### Thickness of a film with (100) faces and the mean nearest-neighbour distance of AlInAsP (Pmn2_1)

Calculations with PBEsol in VASP show at which thickness of a film with (100) faces the mean nearest-neighbour distance of AlInAsP (Pmn2_1) comes to 2.4170 Å, within 0.0004 Å. We can compute results at 4.1, 6.1, 8.2 and 10.2 Å, and at no other setting.

At 6.1 Å, the first run yields 2.4157 Å.

This lies below the target. To learn which way to go, a second run follows at 8.2 Å. It yields 2.4158 Å.

The direction was right, the step too short. A run at 10.2 Å goes further and gives 2.4169 Å.

The result lies within the tolerance. No further runs are needed.